### Picking a crystal by density among crystals of space group F-43m

The goal is a density of 11.81 g/cm³, within 0.30 g/cm³. There are 15 crystals of space group F-43m to choose from, and each is calculated with r2SCAN in VASP only when needed. Below, the known mean atomic mass of each candidate is listed:

```
candidate    mean atomic mass (u)
BaSrTiNbO6                   46.2
Li2AgPb                      82.2
SiPbO4                       49.9
AlNi2Au                      85.3
Al5AuS8                      42.0
KLaHfTiO6                    50.0
InCuAgAu                    120.8
BaNaZrBiO6                   55.7
HfAl2Ru                      83.4
Li2InPd                      58.8
BaSrZrVO6                    46.3
Ta4GaTe4Se4                 124.6
Na2CdPb                      91.4
LiMg2Ge                      32.0
TiTaCuRu                     98.4
```

To pick the next candidate, we use a trend seen in earlier results for crystals of space group F-43m: a higher mean atomic mass mostly comes with a higher density.

We start with TiTaCuRu. Its density comes out as 10.90 g/cm³. That is too low, so the next candidate should have a higher mean atomic mass: InCuAgAu, with 120.8 u. It gives 11.83 g/cm³. The search among the candidates therefore ends with this crystal, whose result lies within the tolerance.